Among 10 crystals of space group C2/m, the task is to find one with a formation energy of -2.169 eV/atom, within 0.100 eV/atom. Candidates were run with PW91 in SIESTA, one by one.

The mean atomic mass of every candidate is already known and is listed below.

| candidate | mean atomic mass (u) |
|---|---|
| Ta2Br | 147.27 |
| Ta2I | 162.93 |
| CuAu3Sn4 | 141.16 |
| ZrNb5C6 | 52.32 |
| TiZnO3 | 32.25 |
| V2Cd2O7 | 39.88 |
| Ta2Cl | 132.45 |
| LiNbO3 | 29.57 |
| Ge6Se5S | 71.89 |
| ZrHfV4N6 | 46.46 |

Within crystals of space group C2/m, the mean atomic mass and the formation energy have mostly risen together in earlier results: a higher mean atomic mass, a higher formation energy. That helps decide where to look.

The search begins with Ta2I, which gives 0.476 eV/atom. Too high, so we looked for a lower mean atomic mass. The choice is ZrHfV4N6, whose mean atomic mass is 46.46 u, and the result is -1.438 eV/atom. Since the value is too high, the next candidate should have a lower mean atomic mass. That is LiNbO3, at 29.57 u, and it yields -2.634 eV/atom. The last two results, joined by a straight line, suggest a mean atomic mass of about 36.14 u. The nearest candidate still available is V2Cd2O7 at 39.88 u. It gives -2.155 eV/atom. The search is finished: this is the crystal that was sought, found after four runs.